## Finding the strain along [111] under uniaxial stress that gives LaAlO3 (cubic perovskite) a target transverse strain

The aim of this search is to find the strain along [111] under uniaxial stress at which the transverse strain of LaAlO3 (cubic perovskite) reaches -0.570 %, within 0.060 %. Each run is an LDA calculation in Quantum ESPRESSO 7.5. Runs are available only at the following settings: -3, -1.5, +1.5 and +3 %.

The starting point is +1.5 %, and the result there is -0.291 %.

The next setting follows from the fact that a crystal that is stretched in one direction usually shrinks across it. Since the value so far is too high, the run is made at +3 %, and the result is -0.570 %.

With this result inside the tolerance, the workflow stops, having used two runs in total.